This search concerns 15 crystals that contain nitrogen, of which one with a band gap within 0.1 eV of 0.6 eV is to be found. Each candidate is evaluated separately in Quantum ESPRESSO with vdW-DF3-opt2.

The mean atomic mass is known for all candidates, as shown in the table.

| candidate | mean atomic mass (u) |
|---|---|
| B2AsN (P-4m2) | 28 |
| W2N3 (P6_3/mmc) | 82 |
| LaN (rock salt) | 76 |
| Al3B3SbP2N3 (P31m) | 28 |
| B4As3N (P-43m) | 35 |
| Sc2AlB3N6 (P31m) | 19 |
| H4C9N2O (C2/m) | 10 |
| GaAlN2 (Cmmm) | 31 |
| AlN (rock salt) | 20 |
| Zr4CN3 (Cmmm) | 52 |
| GaN (rock salt) | 42 |
| Al2PN (P4/mmm) | 25 |
| Ga2In4As3N3 (P3m1) | 72 |
| ScAl2B3N6 (P31m) | 18 |
| AlGaPN (P3m1) | 35 |

The choice of candidates is guided by earlier results for crystals that contain nitrogen, in which a higher mean atomic mass mostly goes with a smaller band gap.

A first calculation for GaN gave a band gap of 0.3 eV.

As the last result is too low, B4As3N, with a lower mean atomic mass (35 u), was calculated next and gave 0.2 eV.

The result for B4As3N moved away from the target, contrary to the rule of thumb, so the mean atomic mass is evidently not the only factor. The search continues. Being below the target, the result points to a lower mean atomic mass. For Al3B3SbP2N3 (mean atomic mass 28 u), the calculation gave 0.6 eV.

With this result inside the tolerance, the search among the crystals was concluded after three runs.